**A crystal with the wanted band gap among crystals that contain oxygen**

The target was a band gap of 1.1 eV, within 0.1 eV. The candidates were 10 crystals that contain oxygen. I calculated one at a time, with PBEsol+DMFT in w2dynamics 1.1.5 on the bands of Quantum ESPRESSO 7.5. Before these runs, the structures were relaxed with a different method, HSE06. The DMFT results are for the paramagnetic state at 600 K.

Here are the candidates with their known mean atomic masses:

```
candidate          mean atomic mass (u)
TiZn2SnO6 (R3)                       39
Sr2ScRuO6 (Fm-3m)                    42
TiO2 (Pbcn)                          27
AlCuO2 (P6_3/mmc)                    31
Co2As2O7 (C2/m)                      35
Ba2RuBO6 (Fm-3m)                     48
Sr2ScRuO6 (C2/m)                     42
CoAs2O6 (P-31m)                      34
Ca2RuBiO6 (Fm-3m)                    49
Ba2RuBiO6 (Fm-3m)                    68
```

Earlier results help here. For crystals that contain oxygen, those with a higher mean atomic mass mostly show a smaller band gap. So the mean atomic mass guides the search. First up was Ca2RuBiO6. The result was 0.3 eV. That is too low, so I picked a crystal with a lower mean atomic mass: Sr2ScRuO6 (C2/m), at 42 u. It gave 1.1 eV. That matches 1.1 eV within the tolerance. This is the one. It took two runs.